Goal: the number of layers at which the minimum direct gap of CdI2 (P3m1) reaches 2.932 eV, within 0.004 eV. Calculations use r2SCAN+D3(BJ) in VASP. The choice is limited to 1, 2, 3 and 4 layers. Runs at other settings are not possible.

Starting point: 2 layers. Result: 2.971 eV. This is too high. One run does not show which way to go, so a second run is made at 4 layers. It gives 2.930 eV. The value is within the tolerance. The target was 2.932 eV. Runs made: two runs.